**Searching among crystals that contain zinc for a crystal with a chosen minimum direct gap**

Target for this search: a minimum direct gap of 1.826 eV, within 0.040 eV, among 12 crystals that contain zinc. Candidates are calculated in turn with PBE in SIESTA 5.4.2. Before these calculations, all structures were relaxed with LDA. Known values of mean atomic mass for the candidates are collected below.

| candidate | structure | mean atomic mass (u) |
|---|---|---|
| Zn2CdHg2Te5 | Cm | 128.2 |
| Mg7ZnO8 | Cmmm | 22.7 |
| Zn5CdHg2Te8 | Pm | 116.3 |
| ZnIn2S4 | spinel | 60.5 |
| Zn5Hg3S8 | Pm | 74.1 |
| ZnCdTe2 | R3m | 108.2 |
| ZnCd6S7 | I-4m2 | 68.9 |
| ZnTe | zinc blende | 96.5 |
| MgZnO2 | P3m1 | 30.4 |
| ZnCdSe2 | P3m1 | 83.9 |
| ZnPbS2 | R3m | 84.2 |
| InGaZnO4 | R3m | 44.8 |

Guiding the choice is a rule from earlier results for crystals that contain zinc: as mean atomic mass rises, minimum direct gap mostly falls.

1. Starting with ZnCd6S7, the calculation gives 1.507 eV.
2. The value lies below the target. A candidate with a lower mean atomic mass is needed. ZnIn2S4, at 60.5 u, gives 1.768 eV.
3. Since the result is too low, InGaZnO4 is chosen next for its lower mean atomic mass of 44.8 u, and it gives 1.507 eV.
4. Contrary to the rule of thumb, the value for InGaZnO4 lies further off, so mean atomic mass does not settle everything. The search goes on from here. Since the result is too low, MgZnO2 is chosen next for its lower mean atomic mass of 30.4 u, and it gives 1.821 eV.

That matches 1.826 eV closely enough, so the search stops after four runs.